**InAs (zinc blende): finding the share of In replaced by Al that gives the wanted Young's modulus**

Here we look for a share of In replaced by Al that brings the Young's modulus of InAs (zinc blende) to 83 GPa. The tolerance is 1 GPa. The runs use PBEsol in GPAW. The calculations can be done at 25, 50, 75 and 100 %. No other settings are available.

The first try is at 75 %, and it gives 91 GPa. We are above the target, but one run gives no direction. The second run, at 100 %, gives 100 GPa.

Draw a straight line through the last two results. It hits the target near 53 %. We run at 50 %, the closest setting we have, and get 83 GPa. Good, that is within the tolerance. No more runs are needed.